### Selection among sheets that contain sulfur by interlayer binding energy

Among 11 sheets that contain sulfur, we seek one with an interlayer binding energy of 0.3554 J/m² within 0.0100 J/m². The interlayer binding energy is calculated for one candidate at a time with PBE+D3(BJ) in GPAW 26.7.0.

The layer spacing of each candidate, known from earlier calculations, is listed below.

| candidate | form | layer spacing (Å) |
|---|---|---|
| ZrSeS | turned 180°, S over Se | 6.46 |
| NbSO | parallel, O over a hollow | 5.48 |
| WSeS | parallel, Se over W | 6.26 |
| InS | turned 180°, S over a hollow | 8.02 |
| VS2 | turned 180°, S over a hollow | 5.69 |
| PtSeS | turned 180°, Se over Pt | 5.23 |
| TiSeS | turned 180°, S over Se | 6.33 |
| Bi2Se2S | parallel, Se over Se | 10.38 |
| GaInS2 | parallel, S over In | 7.90 |
| GaS | turned 180°, S over S | 8.34 |
| WS2 | turned 180°, S over a hollow | 6.15 |

Among sheets that contain sulfur, previous calculations indicate that a larger layer spacing generally accompanies a lower interlayer binding energy, and the selection is made accordingly.

For the first candidate, PtSeS, the calculation yields 0.4917 J/m². With the result too high, ZrSeS is selected for its larger layer spacing (6.46 Å). Its calculated value is 0.2792 J/m². A straight line through the last two results places the target at a layer spacing of about 6.02 Å. Among the remaining candidates, WS2 (6.15 Å) comes closest and gives 0.4877 J/m². A linear estimate from the two most recent results suggests a layer spacing of approximately 6.35 Å. The nearest remaining candidate is TiSeS, with 6.33 Å, which yields 0.3526 J/m². This crystal is therefore the one sought, and the search ends after four runs.